Out of 9 crystals of the CsCl type, we want the one with a Fermi velocity of 5.30 ×10⁵ m/s within 0.40 ×10⁵ m/s. The Fermi velocity comes from WC calculations in Elk, done candidate by candidate. The atomic positions and cell shapes used here were obtained earlier with PBE. Below is the mean atomic mass of each candidate, known before the search starts.

```
candidate  mean atomic mass (u)
AlRh                      64.95
InCu                      89.18
AlFe                      41.41
InAu                     155.89
TiRu                      74.47
GaCo                      64.33
VFe                       53.39
InAg                     111.34
CuSn                      91.13
```

Among crystals of the CsCl type, a higher mean atomic mass mostly goes with a higher Fermi velocity, according to earlier results. This tells us where to look first.

For VFe, the first candidate, the Fermi velocity is 2.83 ×10⁵ m/s. To bring the value up we choose a higher mean atomic mass: AlRh has 64.95 u and gives 5.46 ×10⁵ m/s. That meets the target of 5.30 ×10⁵ m/s within the tolerance, and the search stops here.